Matching a chosen Fermi velocity within crystals of space group P-3m1

The question is which of 10 crystals of space group P-3m1 has a Fermi velocity of 6.577 ×10⁵ m/s, to within 0.300 ×10⁵ m/s. The Fermi velocity is calculated for one candidate at a time with rev-vdW-DF2 in VASP. The mean atomic mass of every candidate is already known and is listed below.

| candidate | mean atomic mass (u) |
|---|---|
| CrTe2 | 102 |
| FeCl2 | 42 |
| P | 31 |
| Al2PN | 25 |
| FeBr2 | 72 |
| MoO2 | 43 |
| FeI2 | 103 |
| In2PN | 69 |
| Ga2PN | 46 |
| FeTe2 | 104 |

Earlier results for crystals of space group P-3m1 show that those with a higher mean atomic mass mostly have a lower Fermi velocity, which guides the choice here.

First up is Al2PN, which gives 9.685 ×10⁵ m/s.

That is too high, so a crystal with a higher mean atomic mass is next: Ga2PN, whose mean atomic mass is 46 u. It gives 8.806 ×10⁵ m/s.

The last two results, joined by a straight line, point to a mean atomic mass of about 99 u. Running CrTe2 (102 u), the nearest remaining, gives 5.170 ×10⁵ m/s.

On a straight line through the last two results, the target would lie at a mean atomic mass of roughly 80 u. Among the remaining candidates FeBr2 comes closest, with 72 u. It gives 1.228 ×10⁵ m/s.

With FeBr2 the value moved away from the target rather than towards it, which shows that mean atomic mass is not the whole story. The search continues. Since that is too low, In2PN is run next for its lower mean atomic mass (69 u). It gives 6.668 ×10⁵ m/s.

That is the one. Five runs in all.